Which of the crystals of space group Cm has the formation energy we want

Here's the question. We have 14 crystals of space group Cm. Which one has a formation energy of −2.19 eV/atom, within 0.09 eV/atom? We calculate the formation energy with SevenNet-l3i5 in SevenNet 0.13.0, one candidate at a time.

Each candidate has a known mean nearest-neighbour distance from earlier calculations. They are listed below.

| candidate | mean nearest-neighbour distance (Å) |
|---|---|
| Ga5Sb2PN2 | 2.162 |
| GaIn5Sb2As3P | 2.626 |
| CoNiPt2 | 2.576 |
| Al3In2CuO8 | 1.901 |
| Mg2TiSiO6 | 1.790 |
| ScBiO3 | 2.120 |
| Cr5Te3S5 | 2.448 |
| Mg4ZnCdO6 | 2.008 |
| HfGeN2O | 1.858 |
| Cd3HgTeS3 | 2.611 |
| CoNiPt2Ir4Si8 | 2.369 |
| Zn2Cd2SeS3 | 2.430 |
| AlGa4Sb2As3 | 2.528 |
| Hf2Sn2SeS7 | 2.577 |

In crystals of space group Cm, earlier results link the two. A larger mean nearest-neighbour distance mostly means a higher formation energy. We let that steer the choice. Start with Cd3HgTeS3. It comes out at −0.45 eV/atom. Above target. Next is Mg4ZnCdO6, whose mean nearest-neighbour distance is smaller, at 2.008 Å. We get −2.16 eV/atom. That is within the tolerance of the target. So we have found it, after two runs.